# Which of the crystals that contain tin has the wanted volume per atom

Using PBE in VASP, we calculate the volume per atom of 12 crystals that contain tin one at a time until one lies within 0.4 Å³ of 21.4 Å³.

The mean atomic mass needs no new calculation. Its values for all candidates are:

| candidate | mean atomic mass (u) |
|---|---|
| Sn2Te (P4/nmm) | 121.67 |
| Ge2Sn (P2_1/m) | 87.99 |
| SnH2 (P6/mmm) | 40.24 |
| Zn2SnO3 (P6/mmm) | 49.58 |
| SnPb2Se3 (Cmcm) | 128.34 |
| Sn2TeO3 (P4/mmm) | 68.84 |
| SnPbF (P4/nmm) | 114.97 |
| Sn3Se2S (P1) | 91.02 |
| Si2Sn (P6_3/mmc) | 58.29 |
| Sn2As2Te (P-4m2) | 102.97 |
| SnS3 (Cu3Au type) | 53.72 |
| Nb2SnSe (P1) | 95.87 |

Earlier results for crystals that contain tin show that those with a higher mean atomic mass mostly have a larger volume per atom. This guides the choice of the next candidate.

For SnH2, the first candidate, the calculation gives 10.7 Å³.

We need a higher value and therefore a higher mean atomic mass. The next candidate, Nb2SnSe (95.87 u), yields 21.2 Å³.

The result matches the target of 21.4 Å³, so this is the crystal sought. The search ends after two runs.